### A crystal with a target maximum zone-centre phonon frequency without LO shift among crystals of three elements

Among 10 crystals of three elements, the aim is one with a maximum zone-centre phonon frequency without LO shift of 201 cm⁻¹, within 40 cm⁻¹. Candidates are calculated one after another with PET-MAD-S 1.6 in UPET 0.3.1.

Previous calculations provide the mean nearest-neighbour distance for all candidates, as follows:

| candidate | structure | mean nearest-neighbour distance (Å) |
|---|---|---|
| Al2InN3 | I-4m2 | 1.948 |
| MgHgS2 | R3m | 2.485 |
| MgHg3S4 | Amm2 | 2.514 |
| MgAgP | P4/nmm | 2.619 |
| Si2P2O | Cmc2_1 | 1.881 |
| Mg4H7F | Amm2 | 1.934 |
| Na2NCl | P-6m2 | 2.341 |
| Cu4I3Cl | Cm | 2.467 |
| TaNbN2 | Pc | 2.206 |
| Zr3Si3N8 | R3 | 1.803 |

In earlier results for crystals of three elements, the maximum zone-centre phonon frequency without LO shift was mostly lower where the mean nearest-neighbour distance was larger. I took this as the guide for the search.

1. First candidate: Zr3Si3N8, giving 911 cm⁻¹.
2. Above the target. TaNbN2 has a larger mean nearest-neighbour distance, 2.206 Å, and gives 591 cm⁻¹.
3. Too high. I moved to a larger mean nearest-neighbour distance with Cu4I3Cl (2.467 Å), which gives 207 cm⁻¹.

This is the crystal I was looking for, so the search ends here.